Goal: a density of 6.96 g/cm³ for In4AsN3 (Pmm2), within 0.05 g/cm³, by choice of pressure. The runs are done with PBEsol in VASP. Only the settings 0, 5, 10 and 20 GPa are available for runs.

We start at 10 GPa and obtain 7.19 g/cm³.

The value so far is too high. Since pressure raises the density, the next run uses 5 GPa. It gives 6.93 g/cm³.

This falls within the tolerance. The search is complete after two runs.

For exactly 6.96 g/cm³, interpolation between the runs gives a setting of about 5.58 GPa.